Which of 11 crystals of space group R3m has a shear modulus of 9 GPa, within 1 GPa? Calculations with PET-OMAD-S in UPET are run for one candidate at a time.

The mean nearest-neighbour distance of every candidate is known from earlier calculations. The following table collects these values.

| candidate | mean nearest-neighbour distance (Å) |
|---|---|
| Cd4Hg4Te3Se4S | 2.644 |
| Si3Ge | 2.362 |
| In3AgAu2 | 2.755 |
| Mg2Zn2Te3Se | 2.616 |
| Na2Cd3SeS3 | 2.604 |
| Sr3VPO8 | 1.820 |
| AlGaSbAs | 2.506 |
| Cd2SnPb2Se5 | 2.916 |
| ZnCdO2 | 2.014 |
| AlCu2Ag | 2.527 |
| Ti3VC2N2 | 2.086 |

In crystals of space group R3m, the shear modulus and the mean nearest-neighbour distance have mostly varied in opposite directions in earlier results. The search relies on this tendency when choosing candidates.

First, Ti3VC2N2 is examined. Its shear modulus is 164 GPa. Since the result is too high, a candidate with a larger mean nearest-neighbour distance is chosen. In3AgAu2 has a mean nearest-neighbour distance of 2.755 Å and gives 8 GPa. This crystal meets the target of 9 GPa within the tolerance. Two runs were needed in total.